The question is which of 12 crystals of space group R3m reaches an effective electron mass of 0.111 mₑ, with a tolerance of 0.020 mₑ. Candidates are calculated individually with AM05 in SIESTA.

The minimum direct gap of each candidate is known from earlier calculations and is listed below.

\begin{tabular}{lr}
\hline
candidate & minimum direct gap (eV) \\
\hline
AlInO3 & 2.26 \\
BaTiO3 & 2.75 \\
MgHgS2 & 0.93 \\
ZnPb3Te3Se & 1.03 \\
MgPbTeSe & 1.06 \\
Y2Sc2InN5 & 1.14 \\
AlGa4As2P3 & 1.25 \\
CdPbSeS & 0.93 \\
MgZn4Se2S3 & 1.66 \\
InGaZnO4 & 1.24 \\
ZnBeS2 & 3.48 \\
ZnCdSe2 & 0.82 \\
\hline
\end{tabular}

To steer the search, the trend from earlier results for crystals of space group R3m is used. Where the minimum direct gap is larger, the effective electron mass is mostly larger as well.

Starting with Y2Sc2InN5, the result is 0.328 mₑ. Above target. Next is ZnCdSe2, chosen for its smaller minimum direct gap (0.82 eV), with the result 0.078 mₑ. To bring the value up, MgHgS2 is calculated next, with a larger minimum direct gap of 0.93 eV. It yields 0.118 mₑ. This is within the tolerance. The search ends after three runs with this crystal.